Which of 11 films that contain silicon has an ionisation energy of 5.9 eV, within 0.1 eV? The ionisation energy is calculated with revPBE in SIESTA 5.4.2, one candidate at a time. The atomic positions and cells come from an earlier relaxation with PBEsol.

Each candidate's band gap is already known from past calculations. The table gathers them in one place.

| candidate | crystal structure | film | band gap (eV) |
|---|---|---|---|
| Mg2SiSnN4(100) | I-4 | 11.8 Å | 0.205 |
| MgSiO3(001) | C2/m | 11.0 Å | 2.782 |
| SiO2(10-10) | – | 7 Å, O at the surface | 2.035 |
| Lu2Si2O7(110) | C2/m | 10.6 Å | 4.410 |
| Si5Se2O8(10-10) | – | 7 Å, Se at the surface | 1.326 |
| Si5Sn(11-20) | P3m1 | 6.0 Å, H-capped | 1.548 |
| SiGeO4(001) | P-42_1m | 5.6 Å | 2.827 |
| Si4GeC3(010) | Cm | 8.0 Å | 0.568 |
| HfSiO4(100) | P4/nbm | 10.1 Å | 4.053 |
| MoSi3C4(11-20) | P3m1 | 6.2 Å | 0.150 |
| Si2Ge3Sn(11-20) | P3m1 | 4.1 Å, H-capped | 2.196 |

Past calculations on films that contain silicon point to a trend. A larger band gap mostly comes with a higher ionisation energy. This guides the choice of candidates.

Starting with Lu2Si2O7(110), we get 6.3 eV. That is too high, so the next candidate should have a smaller band gap. The choice is HfSiO4(100), whose band gap is 4.053 eV. It gives 7.3 eV. Against expectation, the result for HfSiO4(100) drifts away from the target. So the band gap is only part of the picture. The search carries on. Since the value lay above the target, the next candidate was Si2Ge3Sn(11-20), which has a smaller band gap of 2.196 eV, and its calculation returned 4.9 eV. A straight line through the last two results puts the target at a band gap of about 2.970 eV. Of the candidates left, SiGeO4(001) comes nearest, at 2.827 eV. It gives 7.8 eV. Following a straight line through the last two points leads to a band gap of about 2.414 eV. Among the remaining crystals, MgSiO3(001) is closest, at 2.782 eV. It yields 5.8 eV. The result falls within the tolerance. This is the crystal the search set out to find.